**Picking a crystal with a set ionisation energy from films with (11-20) faces**

To find a crystal among 10 films with (11-20) faces with an ionisation energy of 5.711 eV (within 0.040 eV), I calculated candidates one at a time using PBEsol+D3(BJ) in SIESTA. All calculations start from structures already relaxed with PBE. The table below lists the band gap of each candidate, as known from earlier calculations.

| candidate | crystal structure | film | band gap (eV) |
|---|---|---|---|
| Mg2SeS(11-20) | R3m | 8.3 Å | 2.940 |
| Al3Ga2Sb4As(11-20) | R3m | 4.3 Å | 1.427 |
| AlInAs2(11-20) | R3m | 6.3 Å | 0.482 |
| CdHgTeSe(11-20) | P3m1 | 9.1 Å | 1.282 |
| ZnSiN2(11-20) | R3m | 6.2 Å | 1.469 |
| Zn3GeO4(11-20) | R3m | 8.5 Å | 0.995 |
| LiAlO2(11-20) | R-3m | 5.7 Å | 3.535 |
| In5As2P3(11-20) | R3m | 8.6 Å | 1.139 |
| AlInHgO4(11-20) | R3m | 6.7 Å | 1.044 |
| MgZn3O4(11-20) | P3m1 | 4.9 Å | 2.005 |

Going by earlier results for films with (11-20) faces, those with a larger band gap mostly have a higher ionisation energy. This guides which one to try. A first run on In5As2P3(11-20) yields 5.033 eV. The value falls short, so the choice falls on Mg2SeS(11-20), which has a larger band gap of 2.940 eV. It gives 6.200 eV. A straight line through the last two results puts the target at a band gap of about 2.185 eV. Of those left, MgZn3O4(11-20) comes nearest (2.005 eV), and it gives 5.759 eV. Too high. Moving to a smaller band gap, the next candidate is ZnSiN2(11-20) at 1.469 eV, giving 5.683 eV. Close enough: this is the crystal that was wanted.